We have 11 crystals of three elements, and we want to find one with an effective hole mass of 1.37 mₑ, within 0.04 mₑ. The effective hole mass is calculated with r2SCAN+D4 in VASP 6.6.1, one candidate at a time.

Before we begin, it helps to look at the band gap of each candidate. The values come from earlier calculations and are shown below.

<table>
<tr><th>candidate</th><th>band gap (eV)</th></tr>
<tr><td>BiSb3Te6 (Pm)</td><td>0.4</td></tr>
<tr><td>GaAlN2 (P3m1)</td><td>3.4</td></tr>
<tr><td>LiBiO2 (P4mm)</td><td>1.8</td></tr>
<tr><td>CdHgS2 (P-4m2)</td><td>0.6</td></tr>
<tr><td>MgZn3Te4 (P3m1)</td><td>1.9</td></tr>
<tr><td>Al2Ga3N5 (R3m)</td><td>2.8</td></tr>
<tr><td>BiTeI (P6_3mc)</td><td>1.5</td></tr>
<tr><td>InHO2 (Pmn2_1)</td><td>2.6</td></tr>
<tr><td>GaB7N8 (Imm2)</td><td>1.6</td></tr>
<tr><td>K4Br3Cl (Im-3m)</td><td>5.0</td></tr>
<tr><td>K4ICl3 (Pm-3m)</td><td>5.2</td></tr>
</table>

Earlier results for crystals of three elements show that those with a larger band gap mostly have a larger effective hole mass as well. We can use this to guide our choice among the candidates.

First we take GaAlN2, for which the effective hole mass is 0.69 mₑ. Since the value is too low, a crystal with a larger band gap is chosen next. This is K4ICl3, with 5.2 eV, and it gives 1.35 mₑ. This matches the target of 1.37 mₑ, so this crystal is the one we were looking for. The search took two runs.